Task: find, among 11 films that contain lithium, a crystal whose density of states near the Fermi level is 0.41 states/eV per atom (tolerance 0.02 states/eV per atom). Method: PBE, program: SIESTA 5.4.2, one candidate per run. Earlier calculations give the mean nearest-neighbour distance for each candidate, as listed below.

| candidate | crystal structure | film | mean nearest-neighbour distance (Å) |
|---|---|---|---|
| LiCuPb(11-20) | P6_3/mmc | 4.7 Å | 2.725 |
| Li2Ag5(100) | C2/m | 9.6 Å | 2.754 |
| LiNiO2(001) | I4_1/amd | 6.3 Å | 1.946 |
| Li7Sn2(100) | Cmmm | 9.7 Å | 2.740 |
| Li2Ag(11-20) | R3m | 4.4 Å | 2.663 |
| LiO2(001) | Pnnm | 3.9 Å | 1.568 |
| Li2LuIn(110) | Heusler | 9.6 Å | 2.923 |
| LiNiSO(11-20) | R3m | 4.6 Å | 1.966 |
| Li2CuO2(010) | Immm | 5.5 Å | 1.937 |
| Li2Au3Sn(010) | C2/m | 8.4 Å | 2.784 |
| LiTiS2(10-10) | P-3m1 | 11.7 Å | 2.431 |

The choice is guided by earlier results for films that contain lithium: in these, a larger mean nearest-neighbour distance mostly comes with a lower density of states near the Fermi level. First candidate: Li2Ag5(100), with 0.29 states/eV per atom. The last result is too low, so the next candidate has a smaller mean nearest-neighbour distance: LiTiS2(10-10), with 2.431 Å. It gives 0.40 states/eV per atom. This is the crystal that was looked for. The search took two runs.